Identification of a crystal with a prescribed ionisation energy among films that contain lithium

To identify which of 14 films that contain lithium reaches an ionisation energy of 8.425 eV within 0.090 eV, the ionisation energy is calculated candidate by candidate with PBEsol as implemented in VASP 6.6.1.

As a starting point, the band gap of each candidate, as determined in earlier calculations, is shown below.

```
candidate	crystal structure	film	band gap (eV)
Na2LiN3O6(010)	Imm2	5.1 Å	2.34
LiMnPO4(100)	I-4	12.1 Å	1.58
Li3Al2GaO6(010)	C2/m	8.5 Å	3.40
Li2O(111)	antifluorite	7.9 Å	3.00
Li2GeO3(110)	Cmc2_1	4.8 Å	3.44
Li3PS4(100)	I-42m	11.1 Å	2.26
Li3Ag2I5(110)	–	10 Å, Ag at the surface	1.70
Li2TiF6(001)	P4_2/mnm	4.5 Å	4.74
Li2SnN2(11-20)	P-3m1	6.5 Å	0.83
Li2HfO3(010)	C2/c	13.4 Å	3.12
Li5AlO4(010)	Pmmn	9.6 Å	3.27
LiSiNO(100)	Pca2_1	5.2 Å	3.49
Li2CdGe2Sn(11-20)	R3m	4.5 Å	0.18
Li2In2S3O(11-20)	–	8 Å, O at the surface	2.41
```

Earlier results indicate that, within films that contain lithium, the ionisation energy mostly rises with the band gap: those with a larger band gap have a higher ionisation energy. The search was directed on this basis.

1. For Li3Al2GaO6(010), the first crystal calculated, the ionisation energy comes out as 6.079 eV.
2. The value is too low, and Li2TiF6(001), having a larger band gap of 4.74 eV, is therefore examined. It gives 8.402 eV.

This crystal is therefore the one that was sought, and the search was concluded after two runs.